Search of crystals of space group P-6m2 that contain sulfur for a wanted density

The question was which of 12 crystals of space group P-6m2 that contain sulfur has a density of 5.06 g/cm³, within 0.20 g/cm³. The density was calculated with PET-OMAD-S+D3(BJ) in UPET, for one candidate at a time.

The following table lists the mean atomic mass of each candidate, as already known:

```
candidate  mean atomic mass (u)
W3MoS8                    75.33
WMoSe2S2                  83.64
NaVSeS                    46.24
Al2SeS                    41.25
WSeS                      98.29
NaTaSeS                   78.74
NaNbSeS                   56.73
WMo3S8                    60.68
W2Se3S                   106.11
WMoTe2S2                  99.85
Mo2Se3S                   76.81
MoSeS                     68.99
```

Earlier results for crystals of space group P-6m2 that contain sulfur show that those with a higher mean atomic mass mostly have a higher density, and this was used to guide the choice of candidates.

1. The first calculation was done for W2Se3S and gave a density of 9.67 g/cm³.
2. To bring the result down, NaNbSeS was taken next, as its mean atomic mass of 56.73 u is lower. It gave 5.28 g/cm³.
3. The result exceeded the target, and NaVSeS, whose mean atomic mass was 46.24 u, was chosen for its lower mean atomic mass. It gave 4.69 g/cm³.

Based on the runs so far and the rule that guided them, a mean atomic mass between 46.24 u and 56.73 u would be required. None of the remaining candidates lies in that interval, so the search has been ended. NaNbSeS came closest, at 5.28 g/cm³.